**Finding a crystal with a given Young's modulus among crystals with the antifluorite structure**

Here we search 8 crystals with the antifluorite structure for one whose Young's modulus comes to 297.95 GPa within 6.00 GPa. Calculations with optB86b-vdW in VASP are run for one candidate at a time.

We begin with what earlier calculations tell us: the mean nearest-neighbour distance of every candidate, shown in the table below.

\begin{tabular}{lr}
\hline
candidate & mean nearest-neighbour distance (Å) \\
\hline
Co2P & 2.222 \\
Ga2Pt & 2.582 \\
Ga2Au & 2.661 \\
Al2Cu & 2.494 \\
Al2Ru & 2.531 \\
Al2Ni & 2.450 \\
Rh2Sb & 2.600 \\
Rh2As & 2.472 \\
\hline
\end{tabular}

Our choice was guided by earlier results for crystals with the antifluorite structure, which show that those with a larger mean nearest-neighbour distance mostly have a lower Young's modulus. Our first choice is Ga2Au, with a calculated Young's modulus of 44.30 GPa. That is too low. The next candidate should have a smaller mean nearest-neighbour distance, so we choose Co2P, with 2.222 Å, and obtain 294.82 GPa. This crystal is therefore the one we set out to find, with 297.95 GPa as the target, and no further candidates needed checking.